**Finding the biaxial strain in the (001) plane that gives YFe2Si2 (I4/mmm) a desired density of states near the Fermi level**

For YFe2Si2 (I4/mmm), we searched for the biaxial strain in the (001) plane that brings the density of states near the Fermi level to 0.88 states/eV per atom, allowing a deviation of 0.01 states/eV per atom, using PBEsol as implemented in GPAW. Runs are available at -1, 0, +1 and +2 % and at no other settings.

At +2 %, the starting point, the result is 0.82 states/eV per atom.

Because the first run was already at a limit of the range and came out too low, the remaining choices all fall on one side. +1 % was next in line and produced 0.88 states/eV per atom.

This is close enough to 0.88 states/eV per atom to satisfy the tolerance, and the search stops at this point.